### Search for a prescribed mean nearest-neighbour distance among crystals of space group P4/mmm

Among 11 crystals of space group P4/mmm, we seek one with a mean nearest-neighbour distance of 2.27 Å ± 0.03 Å, computing candidates in turn with PBEsol using ABINIT.

The table gives the known mean atomic mass of every candidate.

| candidate | mean atomic mass (u) |
|---|---|
| CsKClF | 56.6 |
| Ca2TiSnO6 | 34.3 |
| LuBi2IO4 | 98.0 |
| LuBi2ClO4 | 86.5 |
| LuBi2BrO4 | 92.1 |
| CsWN2F | 72.8 |
| Zr4CN3 | 52.4 |
| Ag2IBr | 105.6 |
| TlPbI2Br | 149.1 |
| Ca2HfTiO6 | 40.3 |
| Ta3NbC4 | 85.5 |

Guided by earlier results, in which crystals of space group P4/mmm with a higher mean atomic mass mostly show a larger mean nearest-neighbour distance, the search proceeds accordingly.

For TlPbI2Br, the first candidate, the mean nearest-neighbour distance is 3.25 Å. Too high. A lower mean atomic mass is needed, so CsKClF (mean atomic mass 56.6 u) is calculated, giving 2.97 Å. The result exceeds the target. Next is Ca2TiSnO6, with a lower mean atomic mass of 34.3 u, which yields 2.09 Å. From a straight line through the last two points, the target lies at a mean atomic mass near 38.9 u. We calculate Ca2HfTiO6 (40.3 u) and obtain 2.10 Å. The result falls short of the target. Next is Zr4CN3, with a higher mean atomic mass of 52.4 u, which yields 2.28 Å. This is the crystal sought, found after five runs.